For ZnCd2Se2S (Cm), the question is which biaxial strain in the (100) plane brings the volume per atom to 25.2 Å³, within 0.1 Å³. Runs with Stillinger-Weber in LAMMPS 22 Jul 2025 settle it. We are restricted to the settings -2, -1, 0, +1 and +2 %, since these are the only ones for which calculations can be run.

Starting at 0 %, we find 24.9 Å³. It helps here to recall that stretching a crystal usually gives it more volume. The value obtained so far is too low, so the next run uses +2 %, on the side this indicates, and yields 25.5 Å³.

The last two runs, joined by a straight line, point to roughly +1.0 %. At +1 %, the nearest available setting, the result is 25.2 Å³. The target of 25.2 Å³ is thus met within the tolerance, and the search ends.